Which of 10 crystals that contain indium has an effective electron mass of 0.086 mₑ, within 0.008 mₑ? Candidates were calculated one at a time using PBEsol in the unnamed code. Previously calculated minimum direct gaps of the candidates are listed below.

| candidate | structure | minimum direct gap (eV) |
|---|---|---|
| In5AsP4 | Imm2 | 0.33 |
| Al2InSbP2 | P3m1 | 0.51 |
| InAg2BS4 | I-4 | 1.25 |
| AlGa2InS6 | R3 | 1.14 |
| AlGa2In2P5 | I-4m2 | 1.32 |
| MgGaInSnN4 | Pm | 0.52 |
| ScZn3InO6 | R3m | 1.32 |
| GaInAsP | Pmm2 | 0.26 |
| MgGaInS4 | R3m | 1.19 |
| ScInO3 | Cm | 2.51 |

Among crystals that contain indium, earlier data showed minimum direct gap and effective electron mass mostly rising together: a larger minimum direct gap usually meant a larger effective electron mass. Candidates were picked accordingly. Run one was done for In5AsP4 and gave 0.029 mₑ. With the result too low, the search moved to a larger minimum direct gap: MgGaInSnN4 (0.52 eV), which gave 0.088 mₑ. The requirement was met, and no further crystals were examined.